Picking from crystals of space group Amm2 the crystal closest to a target density

Target: a density of 7.025 g/cm³, give or take 0.200 g/cm³. Candidates: 11 crystals of space group Amm2. Method: r2SCAN in VASP, one crystal per run. For each candidate we already have the mean atomic mass:

| candidate | mean atomic mass (u) |
|---|---|
| Sr2NbBiO6 | 57.3 |
| ZnHg3Se4 | 122.9 |
| GaIn5N6 | 60.7 |
| ZrHf3O8 | 62.9 |
| Ta3CS2 | 103.2 |
| CsRbSr2Cl6 | 60.6 |
| ZrHf2Pb3O9 | 80.9 |
| Ba2ScTaO6 | 59.7 |
| ZnCd3Se4 | 89.8 |
| TaNbV4N6 | 46.8 |
| ZrTi2VSi8 | 38.5 |

Earlier results for crystals of space group Amm2 show that those with a higher mean atomic mass mostly have a higher density. That guides the choice here.

Starting with ZrHf2Pb3O9, we get a density of 9.363 g/cm³. Since that is too high, we pick a crystal with a lower mean atomic mass, namely Ba2ScTaO6 at 59.7 u. It gives 7.012 g/cm³. So this is the crystal we were looking for.